## Which biaxial strain in the (010) plane gives FeCo2NiB4 (Pm) the required in-plane stress

We search for the biaxial strain in the (010) plane that brings the in-plane stress of FeCo2NiB4 (Pm) to 5.4 GPa within 1.0 GPa, using LDA in Quantum ESPRESSO. The available runs cover -2, -1, +1 and +2 % and no settings in between.

A first calculation at -2 % returns -11.4 GPa.

The current result is too low, and more stretching needs more tensile stress. The search therefore tries -1 % next and obtains -5.4 GPa.

The linear estimate from the last two runs puts the target near +0.8 %. We run the closest setting, +1 %, and get 5.0 GPa.

The result lies within the tolerance, which ends the search after three runs.